# Matching a wanted band gap within crystals that contain aluminium

I looked for a crystal among 12 crystals that contain aluminium whose band gap is 3.821 eV to within 0.100 eV, computing one at a time with HSE06@PBE in GPAW 26.7.0. The structures were relaxed with PBEsol beforehand. The mean atomic mass is already known for each candidate:

\begin{tabular}{lr}
\hline
candidate & mean atomic mass (u) \\
\hline
Al6Sb5As (Pm) & 70.47 \\
Zn3AlGa2In3O12 (Cm) & 42.81 \\
YAlSe3 (Imma) & 70.56 \\
YAl7N8 (P3m1) & 24.36 \\
Zn2AlGa3O8 (R-3m) & 35.35 \\
AlGaIn4N6 (P3m1) & 53.34 \\
Y2Al3Ga3N8 (Pm) & 36.25 \\
Al7As2P3N2 (Cm) & 32.83 \\
Y2AlGaN4 (Cm) & 41.32 \\
Ga3AlN4 (Pm) & 36.52 \\
Al2B3N5 (Imm2) & 15.64 \\
Al5Sb3AsP (Cm) & 60.61 \\
\hline
\end{tabular}

For crystals that contain aluminium, previous calculations show mean atomic mass and band gap mostly moving in opposite directions: a higher mean atomic mass, a smaller band gap. The choice follows from that.

1. The first candidate is Al5Sb3AsP, with a band gap of 1.389 eV.
2. As the value fell short of the target, YAl7N8, whose mean atomic mass is lower at 24.36 u, was calculated next and gave 3.806 eV.

This crystal fits, so the search stops.